Target mean nearest-neighbour distance across crystals that contain hafnium

This search looks for a mean nearest-neighbour distance of 1.9074 Å, within 0.0200 Å, among 8 crystals that contain hafnium, calculating one candidate at a time with PET-OMat-S in UPET 0.3.1. The candidates and their known mean atomic masses:

<table>
<tr><th>candidate</th><th>structure</th><th>mean atomic mass (u)</th></tr>
<tr><td>HfGe3O8</td><td>Cmmm</td><td>43.7</td></tr>
<tr><td>ZrHfN2</td><td>P3m1</td><td>74.4</td></tr>
<tr><td>ZrHf3O8</td><td>Pmmm</td><td>62.9</td></tr>
<tr><td>HfTiSi2</td><td>P4/mmm</td><td>70.6</td></tr>
<tr><td>HfGeO3</td><td>Amm2</td><td>59.8</td></tr>
<tr><td>Hf2SiGeO8</td><td>P-4m2</td><td>48.8</td></tr>
<tr><td>YHfC4</td><td>Pmmm</td><td>52.6</td></tr>
<tr><td>Hf3Ni4Si</td><td>Pm</td><td>99.8</td></tr>
</table>

The choice draws on earlier results for crystals that contain hafnium: there, a higher mean atomic mass usually comes with a larger mean nearest-neighbour distance.

First calculated is Hf2SiGeO8: 1.7308 Å. The value falls short of the target, which points to a higher mean atomic mass. ZrHf3O8, with 62.9 u, gives 2.1971 Å. The last two results, joined by a straight line, place the target at a mean atomic mass of about 54.1 u. YHfC4, at 52.6 u, is nearest and gives 1.8996 Å. This crystal is the one sought, and the search ends.